Target: an ionisation energy of 4.380 eV for SiGe3 (P6_3mc), within 0.030 eV. Calculations with PBE in GPAW search over thickness of a hydrogen-capped film with (10-10) faces. Available settings for runs: 3.5, 7, 10.4 and 13.9 Å, and none in between.

The first run, at 7 Å, gives 4.598 eV. This is above the target. To find the direction, a second run follows at 13.9 Å, giving 4.378 eV. This is within tolerance of the target, 4.380 eV, and the search ends after two runs.